# Finding the thickness of a film with (001) faces that gives HfPtSi (Pnma) a chosen mean nearest-neighbour distance

The task: find the thickness of a film with (001) faces at which HfPtSi (Pnma) has a mean nearest-neighbour distance of 2.537 Å, to within 0.002 Å. We compute with PET-OMAD-S in UPET. Only 3.8, 7.6, 11.3 and 15.1 Å are available as settings for the runs.

The search begins at 11.3 Å, which gives 2.534 Å.

Since the value is too low and the direction unknown, we add a run at 15.1 Å. It returns 2.538 Å.

That is close enough to the target 2.537 Å, and the search ends. It takes two runs in total.